**Screening of films that contain gallium for a given electron affinity**

This section searches 12 films that contain gallium for an electron affinity of 3.86 eV ± 0.03 eV. Calculations use PBEsol in GPAW, one candidate at a time.

Values of the band gap, known from earlier calculations, are:

```
candidate	crystal structure	film	band gap (eV)
AlGaS3(010)	Cm	3.6 Å	1.39
Al2GaIn2As5(010)	Cm	8.3 Å	1.08
NaLiGa2Te4(100)	I-4	6.8 Å	1.36
GaAgTe2(110)	I-42d	4.5 Å	1.83
Ga2InSb3(11-20)	P3m1	8.8 Å	0.60
GaInTl2Se4(110)	P2/m	17.0 Å	0.20
Ga2In2SbAs3(010)	Cm	8.5 Å	0.89
AlGa4As5(100)	I-4	9.0 Å	0.79
Li2Ga2S3O(11-20)	–	8 Å, O at the surface	2.20
GaBSbAs(11-20)	R3m	7.7 Å	0.55
Ga2BiSb(110)	–	9 Å, Sb at the surface	0.30
AlGaAg2As2I2(100)	C2	12.3 Å	0.92
```

Earlier results for films that contain gallium show that those with a larger band gap mostly have a smaller electron affinity. This guides the choice of candidates.

The first candidate is Li2Ga2S3O(11-20). Its electron affinity is 3.47 eV. This is too low, so a crystal with a smaller band gap is next: NaLiGa2Te4(100), with 1.36 eV. It gives 3.77 eV. Linear estimate from the last two results: band gap ≈ 1.11 eV. Nearest remaining candidate: Al2GaIn2As5(010) (1.08 eV), result 4.07 eV. The search ended without a match. Based on the results so far and the rule that guided the search, the wanted crystal should have a band gap between 1.08 eV and 1.36 eV. None of the untried candidates lies in that range. The closest result was that of NaLiGa2Te4(100), at 3.77 eV.